One by one, 9 crystals that contain nitrogen can be calculated with vdW-DF-cx in SIESTA. The question is which of them has an effective hole mass of 0.736 mₑ, within 0.020 mₑ. These calculations start from structures that had already been relaxed with PBE.

The following table lists the band gap of the candidates, known from earlier calculations.

| candidate | band gap (eV) |
|---|---|
| Al2In2BN5 (R3m) | 0.457 |
| Y2ZrS2N2 (P-6m2) | 0.772 |
| Sc2Ga2InN5 (Cm) | 1.663 |
| GaIn2BN4 (Pm) | 0.498 |
| AlGa5N6 (P31m) | 2.130 |
| Sc2Al2InN5 (Cm) | 1.613 |
| ScAlN2 (C2/m) | 0.738 |
| ScAlInN3 (Cc) | 2.141 |
| AlB5N6 (P31m) | 5.164 |

The search is guided by earlier results for crystals that contain nitrogen, in which a larger band gap usually came with a larger effective hole mass.

The search starts with Sc2Al2InN5, whose effective hole mass turns out to be 0.556 mₑ.

The value is below the target, so the next choice is AlGa5N6, with a larger band gap of 2.130 eV, and it gives 0.438 mₑ.

With AlGa5N6, the result drifts away from the target instead of toward it, so factors besides band gap play a part. The search moves on. Since the result is too low, the search turns to AlB5N6, whose band gap is larger at 5.164 eV. Its result is 0.748 mₑ.

The value lies within the tolerance, which makes this crystal the answer to the search.